### Lattice parameter c of CdS (P6_3mc) as a function of pressure

For CdS (P6_3mc), which pressure gives a lattice parameter c of 13.449 Å within 0.005 Å? Calculations with PET-OMat-S+D3(BJ) in UPET 0.3.1 decide. Only the settings 0, 0.5, 1 and 1.5 GPa are available for calculation.

First result, at 0 GPa, is 13.519 Å.

The value so far is too high. Since pressure usually shortens the lattice parameters, the next setting is 1 GPa, on the side this indicates. It gives 13.446 Å.

This is within the tolerance, and the search ends.

Interpolating between the runs gives about 0.959 GPa for exactly 13.449 Å.